I was looking for one among 11 crystals of space group P-3m1 with a Debye temperature of 347.85 K, to within 20.00 K. Each candidate was calculated in turn in VASP 6.6.1 using PBEsol. The table below gives the known mean atomic mass of each candidate.

| candidate | mean atomic mass (u) |
|---|---|
| BaCa2Sb2 | 92.20 |
| NaIrS2 | 69.83 |
| TiMoN2 | 42.96 |
| CdAuSn2 | 136.70 |
| K2BaS2 | 55.93 |
| Zn2CdSb2 | 97.34 |
| LuScO3 | 53.58 |
| BaCaLi2Sb2 | 72.47 |
| Hf2TeN2 | 102.52 |
| Mg4ZnSnO6 | 31.44 |
| ZrAl2Ru3 | 74.73 |

I relied on a trend seen in earlier results for crystals of space group P-3m1: a higher mean atomic mass mostly came with a lower Debye temperature.

The search began with NaIrS2, for which I got 316.15 K. That was too low, so I took a crystal with a lower mean atomic mass next: K2BaS2, with a mean atomic mass of 55.93 u. It gave 227.45 K. The step to K2BaS2 led away from the target, against expectation, so the mean atomic mass did not tell the whole story. The search continued. Since the value was too low, I went for TiMoN2, with a lower mean atomic mass of 42.96 u. It came out at 859.01 K. A linear estimate from the previous two results put the target at a mean atomic mass near 53.46 u. Next was LuScO3, whose mean atomic mass of 53.58 u was the closest left, and it came out at 353.05 K. The result was within the tolerance, so the search among the crystals ended here after four runs.